Calculations with LDA in GPAW are used to find the biaxial strain in the (11-20) plane that brings the mean nearest-neighbour distance of SiGe3 (P-3m1) to 2.3853 Å within 0.0020 Å. Calculations are available only at the following settings: -1, 0, +1 and +2 %.

A first calculation at 0 % yields 2.4015 Å.

The value so far is too high. Since stretching a crystal usually moves its atoms apart, the next run uses -1 %, which gives 2.3855 Å. This satisfies the tolerance, and the search is concluded.